This page records a search for the strain along [0001] under uniaxial stress that brings the transverse strain of HfN (NiAs type) to -0.27 % (tolerance 0.03 %), using r2SCAN in VASP 6.6.1. I have -1.6, -0.8, +0.8 and +1.6 % to choose from when setting up runs, and nothing in between.

Starting at -0.8 %, I get 0.14 %. The result so far is too high. Since a crystal that is stretched in one direction usually shrinks across it, I moved to +0.8 %, which gives -0.14 %. The linear estimate from the last two points is about +1.54 %. I ran the closest available setting, +1.6 %, and got -0.28 %. That is close enough to -0.27 %, so I ended the search here.